This search finds the strain along [001] under uniaxial stress for which the density of Ti3Mo5N8 (Pmm2) equals 7.619 g/cm³ within 0.010 g/cm³. Calculations: PBE, Quantum ESPRESSO. The search is limited to -1.5, 0, +1.5 and +3 %. Runs at other settings are not possible.

We start at 0 %. The result is 7.691 g/cm³. Because stretching a crystal usually lowers its density, a result that is too high calls for a move toward +1.5 %. That run gives 7.625 g/cm³. The value is close enough. The search ends after two runs.